To find the biaxial strain in the (100) plane that brings the density of Ni3PtSi2Ge2 (Pm) to 8.729 g/cm³ (within 0.020 g/cm³), I ran a series of AM05 calculations with SIESTA 5.4.2. Only the following settings are available for the runs: 0, +1.2, +2.4 and +3.6 %.

At +3.6 % the result is 8.656 g/cm³. The value so far is too low. Since stretching a crystal usually lowers its density, the next setting to try is +1.2 %, and that gives 8.852 g/cm³. The linear estimate through the last two runs is about +2.7 %. Running the nearest setting, +2.4 %, gives 8.740 g/cm³. That is within the tolerance, so the search stops here.

Below is a summary of every calculation mentioned above, listed in the order it was done.

```
strain (%)  density (g/cm³)
3.6                   8.656
1.2                   8.852
2.4                   8.740
```